**Bulk modulus of BaSe (rock salt) as a function of share of Ba replaced by Pb**

For BaSe (rock salt), the aim is a bulk modulus of 43 GPa within 1 GPa, reached by varying the share of Ba replaced by Pb. The runs use PBE in VASP 6.6.1. Runs can be carried out at 0, 25, 75 and 100 %, and at no other setting.

The opening run is made at 0 % and gives 36 GPa. The value from the first run, made at the end of the available range, is too low. The search accordingly moves to the settings that remain on one side, beginning with 75 %, which gives 43 GPa. The result therefore matches the target of 43 GPa within the tolerance, and no further runs are needed.